Here the question is which of 8 crystals that contain antimony reaches a density of states near the Fermi level of 0.23 states/eV per atom, within 0.01 states/eV per atom. The candidates are calculated with LDA in Quantum ESPRESSO, one at a time. Before these calculations, the structures had been relaxed with another method, r2SCAN+rVV10.

Each candidate's mean atomic mass is known in advance. The values are as follows.

| candidate | mean atomic mass (u) |
|---|---|
| ScGeSbTe4 (R3m) | 107.11 |
| SnBiSbTe4 (R3m) | 137.12 |
| Ga2BSbN2 (P3m1) | 50.01 |
| AlAgSb2Se5 (P3m1) | 85.91 |
| Ga2InSbN2 (P3m1) | 67.34 |
| AlAgSb2Te5 (P3m1) | 112.93 |
| SnBiSbSe4 (R3m) | 109.33 |
| AlGa2SbN2 (P3m1) | 52.70 |

Earlier results for crystals that contain antimony show that those with a higher mean atomic mass mostly have a higher density of states near the Fermi level, and this guides the choice of candidates.

Our first choice is AlAgSb2Se5, and its density of states near the Fermi level turns out to be 0.18 states/eV per atom.

That is too low, so the next candidate should have a higher mean atomic mass: ScGeSbTe4, at 107.11 u. It gives 0.12 states/eV per atom.

ScGeSbTe4 does not behave as the rule of thumb predicts, since its result moved away from the target. So other factors besides the mean atomic mass play a part, and the search continues. As the value falls short of the target, a crystal with a higher mean atomic mass is chosen next. This is SnBiSbTe4, at 137.12 u, and the result is 0.23 states/eV per atom.

This crystal therefore meets the target, and the search stops after three runs.